# Finding a target ionisation energy among films that contain oxygen

This page records a search among 9 films that contain oxygen for an ionisation energy of 7.218 eV, within 0.100 eV. Each candidate is calculated in turn with PBEsol in Quantum ESPRESSO 7.5. The band gap of each candidate, known from earlier calculations, is listed in the table below.

\begin{tabular}{lrrr}
\hline
candidate & crystal structure & film & band gap (eV) \\
\hline
BeO(001) & P4\_2/mnm & 9.4 Å & 5.470 \\
YTaO4(010) & P2\_1/c & 7.4 Å & 3.529 \\
MgZnO2(010) & C2/m & 4.5 Å & 0.171 \\
MgTaNbO6(100) & P-42\_1m & 4.7 Å & 3.077 \\
Li5AlO4(010) & Pmmn & 9.6 Å & 3.255 \\
NbGaO4(110) & C2/m & 10.8 Å & 3.399 \\
LaAgO2(11-20) & R-3m & 7.6 Å & 2.518 \\
LiGaO2(11-20) & R-3m & 4.4 Å & 2.035 \\
CdO(11-20) & wurtzite & 7.3 Å & 0.691 \\
\hline
\end{tabular}

Among films that contain oxygen, a larger band gap has mostly been found together with a higher ionisation energy in earlier results. The choice of the next candidate was guided by this.

The search is started with YTaO4(010). Its ionisation energy is found to be 7.462 eV. Since the value is too high, a smaller band gap is looked for. Li5AlO4(010) (3.255 eV) is chosen and gives 4.903 eV. With the result below the target, NbGaO4(110) is calculated next, as its band gap of 3.399 eV is larger. This yields 7.219 eV. This crystal matches the target of 7.218 eV within the tolerance and is taken as the result of the search.